# Searching crystals of three elements for one with the wanted volume per atom

To find a crystal with a volume per atom of 27.39 Å³ (within 0.70 Å³) among 14 crystals of three elements, I ran GFN1-xTB calculations in tblite 0.8.0, one candidate after another.

The table below lists each candidate together with its mean atomic mass, known beforehand.

| candidate | structure | mean atomic mass (u) |
|---|---|---|
| ZrSi6C7 | I-4m2 | 24.6 |
| Al6AsP5 | Pmm2 | 32.6 |
| SiGe5Sn2 | I-4 | 78.6 |
| SiGe2C | R3m | 46.3 |
| In5As3P2 | C2 | 86.1 |
| B5As4N | R3m | 36.8 |
| Ga4InAs5 | I-4m2 | 76.8 |
| SiGeSn | Pmm2 | 73.1 |
| Ti4C3O | Cmmm | 30.4 |
| In4SbP3 | P3m1 | 84.2 |
| Al5As4P | R3m | 46.6 |
| Cu2HgBr4 | I-42m | 92.5 |
| Ti4CN3 | Pm-3m | 30.7 |
| Al2In3P5 | I-4m2 | 55.3 |

For crystals of three elements, previous results suggest that where the mean atomic mass is higher, the volume per atom is mostly larger too. I let that guide the search.

The search began with SiGe2C, giving 17.06 Å³. The value falls short, which calls for a higher mean atomic mass. SiGe5Sn2, with 78.6 u, gave 25.61 Å³. A linear estimate from the last two points suggests a mean atomic mass of roughly 85.3 u. The closest remaining candidate is In5As3P2 at 86.1 u, which gave 27.45 Å³. So this is the crystal in question, and the search ended after three runs.